For Fe2Co3Ni3 (Pmmm), we seek the strain along [100] under uniaxial stress giving a uniaxial stress of 3.1 GPa, with a tolerance of 0.3 GPa, from PET-OMat-S calculations carried out in UPET. Calculations are available only at -2.4, -1.2, +1.2 and +2.4 %.

The calculation at +1.2 %, the starting point, gives 1.4 GPa. The value so far is too low. Since more stretching needs more tensile stress, the next run used +2.4 %, which gave 3.0 GPa. With this, the search for 3.1 GPa is complete after two runs.